The formation energy of crystals of space group R3c: a targeted search

The target is a formation energy of -0.709 eV/atom, within 0.100 eV/atom, among 10 crystals of space group R3c. The formation energy is obtained for one candidate at a time from PBEsol calculations in VASP. Earlier calculations provide the mean nearest-neighbour distance for each candidate, as given in the following table.

| candidate | mean nearest-neighbour distance (Å) |
|---|---|
| FeSbSe3 | 2.482 |
| ZrZnO3 | 2.012 |
| CrNiO3 | 1.903 |
| LiTaO3 | 1.945 |
| Zr3CN | 2.264 |
| NaVS3 | 2.268 |
| In3SbS3 | 2.620 |
| TiZnO3 | 1.892 |
| Au3AsS3 | 2.308 |
| TiMnO3 | 1.913 |

Earlier results for crystals of space group R3c show that those with a larger mean nearest-neighbour distance mostly have a higher formation energy. This guides the choice of candidates.

The first candidate is TiMnO3, whose formation energy comes out as -2.458 eV/atom. With the value too low, Au3AsS3 is chosen next for its larger mean nearest-neighbour distance of 2.308 Å. Its result is -0.062 eV/atom. A straight line through the last two results puts the target at a mean nearest-neighbour distance of about 2.201 Å. Of those left, Zr3CN comes nearest (2.264 Å), and it gives -1.152 eV/atom. A straight line through the last two results puts the target at a mean nearest-neighbour distance of about 2.282 Å. NaVS3 comes nearest among those left, at 2.268 Å. It gives -0.748 eV/atom. The search is complete, since this crystal meets the target, -0.709 eV/atom.